Question: for which strain along [0001] under uniaxial stress is the transverse strain of MoC (WC type) equal to 0.19 %, within 0.02 %? I settle it with calculations at the r2SCAN level in GPAW. Runs are only possible at -1, -0.5, +0.5 and +1 %.

The first run, at +1 %, gives -0.18 %.

+0.5 % is the next setting I try, because the value is too low and a crystal that is stretched in one direction usually shrinks across it. It yields -0.09 %.

From the last two points, a straight line gives roughly -1.06 %. The closest setting I can use is -1 %, and it gives 0.19 %.

I am now within the tolerance of the target and stop after three runs.